## Finding the strain along [11-20] under uniaxial stress that gives Al2SbAs (R3m) a chosen density

We want to find the strain along [11-20] under uniaxial stress at which Al2SbAs (R3m) has a density of 4.027 g/cm³, give or take 0.004 g/cm³. The runs use r2SCAN in VASP 6.6.1. Keep in mind that calculations can be run only at -2, -1, 0, +1 and +2 %, so the answer has to be one of these settings.

The first run, at 0 %, gives 3.983 g/cm³. The result so far is too low, and stretching a crystal usually lowers its density. On that basis the search continues with −2 %, which returns 4.027 g/cm³. That is close enough to the target of 4.027 g/cm³, and the search stops after two runs.